ZnSnO2 (P4mm): setting the volume per atom by pressure

The task: find the pressure at which the volume per atom of ZnSnO2 (P4mm) comes to 16.3 Å³, within 0.1 Å³. The runs use rVV10 in the unnamed plane-wave code. We may pick from 0, 1.5, 3, 4.5 and 6 GPa. No other setting can be run.

The first run, at 0 GPa, gives 17.4 Å³. We know that pressure lowers the volume per atom. The current value is too high. This points to 3 GPa as the next setting. The result is 15.7 Å³. Draw a straight line through the last two results. It hits the target at about 1.9 GPa. We run the nearest setting, 1.5 GPa, and get 16.4 Å³. This is within the tolerance. The search ends.

Here are the runs, in the order in which they were carried out.

```
pressure (GPa),volume per atom (Å³)
0,17.4
3,15.7
1.5,16.4
```